**A target electron affinity among films with (11-20) faces that contain sulfur**

The question is which of 10 films with (11-20) faces that contain sulfur has an electron affinity of 3.7 eV, within 0.1 eV. We calculate the electron affinity with HSE06@PBE in GPAW, one candidate at a time. Before these calculations, the crystal structures had already been relaxed with r2SCAN. From earlier calculations, we already know the band gap of each candidate:

\begin{tabular}{lrrr}
\hline
candidate & crystal structure & film & band gap (eV) \\
\hline
Zn3SeS2(11-20) & P3m1 & 5.8 Å & 3.377 \\
KInS2(11-20) & R-3m & 7.8 Å & 3.374 \\
MgCdSeS(11-20) & P3m1 & 6.3 Å & 3.311 \\
HgPbS2(11-20) & R3m & 4.1 Å & 2.728 \\
NaBiS2(11-20) & R-3m & 12.2 Å & 2.371 \\
Cd2SeS(11-20) & P3m1 & 6.3 Å & 2.687 \\
CsLuS2(11-20) & R-3m & 7.9 Å & 3.437 \\
GaInS3(11-20) & R3c & 9.5 Å & 2.008 \\
CdPbTeS(11-20) & R3m & 4.2 Å & 2.381 \\
MgS2(11-20) & R-3m & 7.9 Å & 2.227 \\
\hline
\end{tabular}

Among films with (11-20) faces that contain sulfur, a larger band gap has mostly gone with a smaller electron affinity in earlier results, so we can use the band gap as a guide. Let's begin with GaInS3(11-20). Its electron affinity is 5.2 eV. The result is above the target, so we pick a crystal with a larger band gap, namely HgPbS2(11-20) at 2.728 eV, and get 3.0 eV. If we draw a straight line through the last two points, the target sits at a band gap near 2.499 eV. The closest remaining candidate is CdPbTeS(11-20), at 2.381 eV, which gives 3.2 eV. Since that's too low, we look for a smaller band gap. For MgS2(11-20) the band gap is 2.227 eV, and the result is 3.6 eV. That is within the tolerance, so this crystal is the one we were looking for, found after four runs.